# Selecting from crystals that contain caesium by minimum direct gap

Aim of this series: pick out, from 14 crystals that contain caesium, a crystal with a minimum direct gap of 1.16 eV within 0.10 eV, calculating one candidate at a time with PBEsol in FLEUR MaX-R8.1. The crystal structures had been relaxed with r2SCAN before these calculations. The table gives the known mean atomic mass of every candidate.

```
candidate          structure  mean atomic mass (u)
CsICl2                  R-3m                  82.7
CsPbICl2              P4/mmm                 107.6
Cs2Mg2SbP               P4mm                  77.9
Cs2AgSbBr6             Fm-3m                  97.5
Cs2AgBiCl6             Fm-3m                  79.5
Cs2O                    Pnnm                  93.9
CsMgBiH6                P3m1                  41.4
CsF                rock salt                  76.0
CsKNb2O6                 R3m                  45.4
CsAu3Se2               P-3m1                 147.0
CsPt2Te3                R-3m                 151.0
Cs2TeBr6               Fm-3m                  97.0
CsCaBr3     cubic perovskite                  82.5
Cs2KInI6               Fm-3m                 118.1
```

For crystals that contain caesium, earlier results showed mean atomic mass and minimum direct gap moving in opposite directions: where the mean atomic mass was higher, the minimum direct gap was mostly smaller. The candidates were chosen accordingly. Started with CsPbICl2, which gave 1.47 eV. Above target, so the search went to Cs2KInI6, whose mean atomic mass of 118.1 u is higher. Result: 1.23 eV. Its result lay within the tolerance, so this was the crystal looked for. The search ended after two runs.